Using VASP and PBEsol, we look for the biaxial strain in the (0001) plane at which the calculated minimum direct gap of La4Ti3O12 (R-3) equals 3.099 eV, allowing a deviation of 0.004 eV. Only -2.25, -1.5, -0.75 and 0 % are available as settings for the runs, and any answer must be chosen from among them.

The first calculation, at 0 %, yields 2.953 eV. Run one took an extreme setting and fell short. Settings on one side are all that is left. Trying -0.75 % gives 3.020 eV. If we draw a straight line through the two most recent results, it meets the target near -1.63 %. We therefore run at -1.5 %, the closest setting we can use, and get 3.091 eV. We are closer now, but not yet there, so we continue in the same direction to -2.25 % and obtain 3.100 eV. This lies within the tolerance of the target, so the search ends here.